The task is to find which of 13 crystals that contain indium has a Fermi velocity of 11.71 ×10⁵ m/s, within 0.30 ×10⁵ m/s. The Fermi velocity is calculated for one candidate at a time with PBE+D3 in CP2K.

The following table gives the mean nearest-neighbour distance for each candidate, as obtained in earlier calculations.

| candidate | mean nearest-neighbour distance (Å) |
|---|---|
| InSe (zinc blende) | 2.8310 |
| In2SbN (R3m) | 2.3721 |
| In2AsN (P3m1) | 2.3188 |
| InAu (CsCl type) | 2.9981 |
| InAg (WC type) | 2.9555 |
| InAg (CsCl type) | 3.0091 |
| AlInBiP (P3m1) | 2.6037 |
| AlInAsN (Pmm2) | 2.1328 |
| InAs (P4/mmm) | 2.8749 |
| LiIn (R-3m) | 3.0067 |
| GaIn2 (I4/mmm) | 3.1277 |
| Li3In (Fm-3m) | 2.8476 |
| InAs (rock salt) | 2.8584 |

To choose the next candidate, the workflow relies on earlier results for crystals that contain indium: in these, a larger mean nearest-neighbour distance mostly comes with a higher Fermi velocity. Our first calculation, for In2SbN, gives a Fermi velocity of 4.80 ×10⁵ m/s. The result is below the target. We move to a crystal with a larger mean nearest-neighbour distance, InAg (CsCl type) at 3.0091 Å, and obtain 12.22 ×10⁵ m/s. From a straight line through the last two points, the target should lie near a mean nearest-neighbour distance of 2.9653 Å. Among the remaining candidates, InAg (WC type) (2.9555 Å) is closest, and it yields 11.83 ×10⁵ m/s. That settles it after three runs: this crystal is the one we were looking for.